Goal: find, among 11 films with (010) faces that contain silicon, a crystal whose work function is 3.89 eV within 0.06 eV. Calculations use PBEsol in VASP, one candidate at a time.

Earlier calculations already give the mean nearest-neighbour distance of every candidate, listed below.

| candidate | crystal structure | film | mean nearest-neighbour distance (Å) |
|---|---|---|---|
| Co4SiGe(010) | P2_1/m | 3.7 Å | 2.3749 |
| CoNiSiGe(010) | Pmc2_1 | 11.6 Å | 2.2643 |
| W3MoSi8(010) | Cmmm | 11.7 Å | 2.5499 |
| TaWSi2Ge2(010) | Amm2 | 7.0 Å | 2.5762 |
| Si2GeSnC2(010) | Cm | 5.2 Å | 1.9822 |
| Ta2WMoSi8(010) | Cmm2 | 8.0 Å | 2.5299 |
| HfTiSi2(010) | P2_1/m | 5.5 Å | 2.4783 |
| NiRuSiGe(010) | Pmn2_1 | 5.5 Å | 2.3593 |
| LaSi(010) | Pnma | 5.9 Å | 2.7538 |
| YTaSi2(010) | Pmc2_1 | 10.6 Å | 2.5659 |
| NiSi(010) | Pmmn | 13.1 Å | 2.3130 |

Earlier results for films with (010) faces that contain silicon show that those with a larger mean nearest-neighbour distance mostly have a smaller work function. This guides the choice among the candidates.

NiSi(010) is calculated first and gives 4.90 eV. Too high. Next is TaWSi2Ge2(010), which has a larger mean nearest-neighbour distance (2.5762 Å), giving 4.40 eV. The result lies above the target, so the search moves to a larger mean nearest-neighbour distance. LaSi(010), at 2.7538 Å, gives 3.08 eV. Ending the search at this point. The runs made so far, read together with the search rule, place the mean nearest-neighbour distance of the wanted crystal between 2.5762 Å and 2.7538 Å. No candidate left untried has a mean nearest-neighbour distance in that interval. The nearest we came was TaWSi2Ge2(010)'s value of 4.40 eV.